For GaN (zinc blende), the biaxial strain in the (110) plane is varied until the volume per atom comes to 11.49 Å³ within 0.04 Å³. Runs use CP2K with PBE. Each run must use one of the following settings: -2.4, -1.2, 0, +1.2 and +2.4 %.

A first run at 0 % yields 11.89 Å³. The value is too high, and stretching a crystal usually gives it more volume. The next setting is therefore -2.4 %, with a result of 11.49 Å³. Result at -2.4 %: 11.49 Å³. This meets the target, and the search ends after two runs.